### Crystals that contain indium: identification of a crystal with a specified longitudinal speed of sound

Target: longitudinal speed of sound of 5.6 km/s, within 0.1 km/s, among 11 crystals that contain indium. Method SevenNet-l3i5+D3(BJ), program SevenNet 0.13.0, one candidate per run. Already available for all candidates is the mean atomic mass:

| candidate | structure | mean atomic mass (u) |
|---|---|---|
| ScAlIn2O6 | R3 | 39.76 |
| AlIn2As3 | P3m1 | 80.23 |
| GaIn5Sb3As3 | Cm | 102.82 |
| AlInCu2O4 | P-3m1 | 41.61 |
| AlInCu2O4 | Imm2 | 41.61 |
| ScInO3 | R-3 | 41.55 |
| AlInSe3 | Cm | 75.74 |
| ScInN2 | C2/m | 46.95 |
| AlInP2 | I-42d | 50.94 |
| Al5GaIn2Sb4As4 | P1 | 76.31 |
| AlInO3 | R32 | 37.96 |

In earlier results for crystals that contain indium, the longitudinal speed of sound is mostly lower where the mean atomic mass is higher. This was taken as a guide for the search among crystals that contain indium.

The first candidate is AlInSe3. Its longitudinal speed of sound comes out as 3.9 km/s. Too low. Next is AlInP2, whose mean atomic mass is lower (50.94 u). Result: 5.6 km/s. This matches the target within the tolerance, and the search ends with this crystal.